This example searches among 12 films that contain gallium. The goal is an electron affinity of 4.7 eV, within 0.1 eV. Each run calculates one candidate with PBE in Quantum ESPRESSO.

The table lists the band gap for each candidate. These values come from earlier calculations.

```
candidate            crystal structure                    film  band gap (eV)
Al2Ga3As3P2(11-20)                 R3m                   8.0 Å           1.15
Al2Ga3AsP4(11-20)                  R3m                   7.9 Å           1.29
GaIn2N3(100)                     I-4m2                   3.4 Å           0.89
GaIn2As2N(100)                    Imm2                   3.9 Å           1.49
AlGa5P6(010)                        Cm                   5.8 Å           0.52
Ga4InP5(100)                      Imm2                   7.9 Å           1.33
ScAlGaN3(010)                     Imm2                   6.6 Å           1.87
AlGa3InAs5(010)                     Cm                   4.1 Å           1.63
AlGa2In2P5(11-20)                  R3m                   4.0 Å           1.96
Ga2In3As5(010)                      Cm                   6.4 Å           0.47
Al4GaSb5(11-20)                    R3m                   4.4 Å           1.37
Al2Ga2BiSbP2(11-20)                  –  8 Å, Bi at the surface           1.07
```

Among films that contain gallium, a larger band gap mostly goes with a smaller electron affinity. This is known from earlier results, and it guides our choice. For GaIn2As2N(100), the first candidate, we get 3.8 eV. The value is below the target. The next candidate should have a smaller band gap. We take AlGa5P6(010), whose band gap is 0.52 eV. The result is 5.0 eV. Draw a straight line through the last two points. It meets the target near a band gap of 0.76 eV. The closest remaining candidate is GaIn2N3(100) (0.89 eV). The result is 4.3 eV. The results so far and the search rule place the wanted band gap between 0.52 eV and 0.89 eV. None of the untried candidates has a band gap in that range. The closest result was that of AlGa5P6(010), at 5.0 eV. The search ends here after three runs.